A search of crystals of space group Cm for a given band gap

The question in this section is which of 12 crystals of space group Cm has a band gap of 0.376 eV, to within 0.080 eV. The band gap was calculated one candidate at a time with LDA in GPAW. The geometries come from an earlier relaxation with PBEsol.

The table below gives the mean atomic mass of every candidate, which was known beforehand.

| candidate | mean atomic mass (u) |
|---|---|
| Si3Ge4Sn3 | 73 |
| Ga3InAsP3 | 61 |
| Ba2SrTi3O9 | 43 |
| Ga6Sb5As | 92 |
| Sn2TeS | 99 |
| Y2AlGaAs4 | 72 |
| Sn4Se3S5 | 73 |
| Mg3Zn2SnO6 | 35 |
| Ni3Sn2Sb2 | 94 |
| HfCdO3 | 68 |
| Cd5HgTeSe5 | 107 |
| Bi3SbTe4Se2 | 142 |

Earlier results for crystals of space group Cm show that those with a higher mean atomic mass mostly have a smaller band gap, and this was used to guide the choice of candidates.

For the first candidate, Ni3Sn2Sb2, the band gap is 0.000 eV.

As this is too low, a crystal with a lower mean atomic mass was needed, and Si3Ge4Sn3, at 73 u, gives 0.000 eV.

Since the result is too low, I moved to Ga3InAsP3, whose mean atomic mass is lower at 61 u, and this gives 0.837 eV.

A linear estimate based on the last two results suggests a mean atomic mass of about 68 u. Of the remaining crystals, HfCdO3 (68 u) lies nearest to this, and its result is 2.061 eV.

Contrary to the rule of thumb, HfCdO3 is further from the target, so other factors besides the mean atomic mass must play a part. The search continues. Since the result is too high, I moved to Y2AlGaAs4, whose mean atomic mass is higher at 72 u, and this gives 0.338 eV.

This lies close enough to the target of 0.376 eV, so the search ended with this crystal after five runs.